# A target formation energy among crystals that contain gallium

We search among 17 crystals that contain gallium for one with a formation energy of -0.20 eV/atom within 0.04 eV/atom, computing one candidate at a time with r2SCAN in VASP 6.6.1.

For each candidate we already know the mean atomic mass, given below:

```
candidate      structure  mean atomic mass (u)
Ga4SbAs3              Cm                    78
GaIr                R-3m                   131
MgGa2O4           I4/mmm                    33
AlGaIn2Sb2As2       Pmm2                    90
GaIn2Te3            C2/m                   114
AlGaIn2Sb4           R3m                   102
NaGaHg2Se3S           Cm                    95
AlGa2N3               R3                    35
AlGaRu              Fdd2                    66
LiGaSe2           Pna2_1                    59
GaAlN2             I-42d                    31
Al3GaSe6              Cm                    62
Ga4As3P               Cm                    67
GaIn4Sb4As          R-3m                   109
Al2GaInSbN3           P1                    50
Al3GaP4               Cm                    34
Ga2PN                 Cm                    46
```

The choice follows a trend seen in earlier results for crystals that contain gallium. Those with a higher mean atomic mass mostly also have a higher formation energy.

1. For Al3GaP4, the first candidate, we obtain a formation energy of -0.69 eV/atom.
2. Since the result is too low, we go to a higher mean atomic mass: Ga4SbAs3, at 78 u, gives -0.36 eV/atom.
3. Drawing a straight line through the last two results, we expect the target at a mean atomic mass of about 99 u. The nearest candidate left is AlGaIn2Sb4 (102 u), which yields -0.22 eV/atom.

This crystal matches the target of -0.20 eV/atom, and the search stops after three runs.